# A crystal with a chosen density of states near the Fermi level from among crystals that contain iodine

The task is to find one of 11 crystals that contain iodine whose density of states near the Fermi level is 0.239 states/eV per atom, within 0.020 states/eV per atom. The density of states near the Fermi level is obtained from calculations with r2SCAN in GPAW, made for a single candidate at a time. The crystal structures used here had been relaxed beforehand with PBE.

The candidates are listed below together with their mean atomic mass, which is known already.

| candidate | structure | mean atomic mass (u) |
|---|---|---|
| Pd8PI | P-4 | 101 |
| Sc2PI3 | P4/mmm | 84 |
| NiPtAsI | P3m1 | 114 |
| ScCu2IN2 | I-4m2 | 54 |
| Ni2PI | P-6m2 | 69 |
| PdPtAsI | P3m1 | 126 |
| Li3AuI4 | I4/mmm | 91 |
| Mn2PI | P-6m2 | 67 |
| Cs2IrI3Cl3 | R3m | 105 |
| GaCu2IN2 | I-4m2 | 59 |
| CuPtAsI | P3m1 | 115 |

The candidates are chosen with a rule drawn from earlier results for crystals that contain iodine, in which those with a higher mean atomic mass have mostly shown a higher density of states near the Fermi level.

The first candidate is Li3AuI4, whose density of states near the Fermi level comes out as 0.086 states/eV per atom.

This is too low, so a crystal with a higher mean atomic mass comes next: NiPtAsI, whose mean atomic mass is 114 u. It gives 0.593 states/eV per atom.

A straight line through the last two results puts the target at a mean atomic mass of about 98 u. Of the candidates left, Pd8PI comes nearest, with 101 u, and it gives 0.449 states/eV per atom.

The search ends after three runs without a crystal that meets the requirement. Both the values obtained and the guiding rule indicate that a mean atomic mass between 91 u and 101 u would be needed, yet no untried candidate has a mean atomic mass in that range. Of the crystals examined, Li3AuI4 came nearest, with 0.086 states/eV per atom.